Adjusting strain along [0001] under uniaxial stress to bring Co2Ir (CdI2 type) to a target Fermi velocity

Aim of these runs: find the strain along [0001] under uniaxial stress at which the Fermi velocity of Co2Ir (CdI2 type) comes to 3.254 ×10⁵ m/s within 0.008 ×10⁵ m/s. Method: PBE, program: FLEUR MaX-R8.1. Before these calculations I had relaxed all crystal structures with PBEsol. My calculations are restricted to -2.4, -1.2, 0, +1.2 and +2.4 %, so the answer has to come from those runs.

First run at 0 %: 3.209 ×10⁵ m/s. This falls short of the target. I do not yet know the direction, so the second run is at -2.4 %. Result: 3.301 ×10⁵ m/s. The linear estimate from the last two runs is about -1.2 %. Nearest setting available: -1.2 %. Result: 3.254 ×10⁵ m/s. That is inside the tolerance, and I need no further runs.